Searching crystals of space group I4/mmm for a target maximum zone-centre phonon frequency without LO shift

The question here is which of the 11 crystals of space group I4/mmm comes to a maximum zone-centre phonon frequency without LO shift of 213.88 cm⁻¹, to within 10.00 cm⁻¹. Calculations are done one candidate at a time, with PBEsol in the unnamed plane-wave code.

For each candidate, the mean nearest-neighbour distance is already known from earlier calculations and is given here.

| candidate | mean nearest-neighbour distance (Å) |
|---|---|
| BaAg2As2 | 2.8122 |
| Ga3InN4 | 2.1074 |
| Al4Co2AgRu | 2.4767 |
| Ba3Lu2O6 | 2.2475 |
| TaMo2 | 2.7290 |
| TaNb6 | 2.8322 |
| ThRh2Si2 | 2.5563 |
| Ti2Ta3 | 2.8015 |
| Zn2Cu3S5 | 2.4126 |
| VSi3 | 2.5446 |
| Al3Ru4Mo | 2.5875 |

Among crystals of space group I4/mmm, a larger mean nearest-neighbour distance has mostly gone with a lower maximum zone-centre phonon frequency without LO shift in earlier results. The search used this as a guide.

1. First candidate: VSi3, 341.73 cm⁻¹.
2. To bring the value down, a candidate with a larger mean nearest-neighbour distance is needed. TaMo2, whose mean nearest-neighbour distance is 2.7290 Å, gives 275.61 cm⁻¹.
3. With the result too high, the next choice is TaNb6, which has a larger mean nearest-neighbour distance (2.8322 Å). The calculation gives 218.32 cm⁻¹.

That matches 213.88 cm⁻¹ closely enough, so the search stops after three runs.